Selecting from crystals that contain calcium by linear thermal expansion coefficient at 300 K

Which of 14 crystals that contain calcium has a linear thermal expansion coefficient at 300 K of 15.72 ×10⁻⁶/K, within 0.20 ×10⁻⁶/K? We calculate the linear thermal expansion coefficient at 300 K one candidate at a time with PET-OMAD-S in UPET.

We start from the Debye temperature of the candidates, which earlier calculations provide and the following table shows.

```
candidate  structure  elastic Debye temperature (K)
Sr2CaBiN      P4/mmm                            295
Ca3SbN         Pm-3m                            435
Ca4SeS3        Pm-3m                            414
CaMoO4        I4_1/a                            406
CaPb          P4/mmm                            173
CaPbS2        P4/mmm                            277
CaO        rock salt                            650
Ca3MgGe2       Pn-3m                            283
Ca2SeS        P4/mmm                            377
CaMg3O4        Pm-3m                            833
CaPd2P2       I4/mmm                            373
Ca2AsI          R-3m                            237
SrCaPd4P4       Cmmm                            364
Ca2AgPd2        Immm                            240
```

To choose candidates, we use a trend from earlier results: among crystals that contain calcium, a higher Debye temperature mostly comes with a smaller linear thermal expansion coefficient at 300 K.

We start with Ca2AgPd2, which gives 14.27 ×10⁻⁶/K. The result falls short of the target. Next comes CaPb, whose Debye temperature is lower at 173 K, and it yields 15.80 ×10⁻⁶/K. The result satisfies the target 15.72 ×10⁻⁶/K, so the search ends here. It takes two runs.